Using optB88-vdW in SIESTA, the band gap is calculated for candidates from a set of 12 crystals that contain phosphorus, one after another, until one reaches 0.77 eV within 0.05 eV.

Before the search, the mean atomic mass of all candidates is known. The values are given below.

```
candidate          mean atomic mass (u)
AlIn2AsP2 (P3m1)                     66
B6AsP5 (Cm)                          25
AgPO3 (R3m)                          37
In2AsP (P3m1)                        84
Ti2PTe2 (R-3m)                       76
La2ZnP2Te (P-6m2)                    89
InBSbP (R3m)                         70
GaInAsP (P222_1)                     73
In5As3P2 (R3m)                       86
AlGaInP3 (P3m1)                      51
Co2GeP (P-6m2)                       55
AlP (zinc blende)                    29
```

For crystals that contain phosphorus, earlier results show a general trend: where the mean atomic mass is higher, the band gap is mostly smaller. This trend guides the choice.

For the first candidate, B6AsP5, the calculated band gap is 1.36 eV.

The value exceeds the target. The next choice is AgPO3, which has a higher mean atomic mass of 37 u, and the calculation gives 1.16 eV.

A linear estimate from the last two results suggests a mean atomic mass of roughly 60 u. The closest remaining candidate is Co2GeP (55 u), which yields 0.00 eV.

This is too low, so the next candidate should have a lower mean atomic mass: AlGaInP3, with 51 u. It gives 0.77 eV.

The search is complete: AlGaInP3 gives 0.77 eV, close enough to 0.77 eV, after four runs.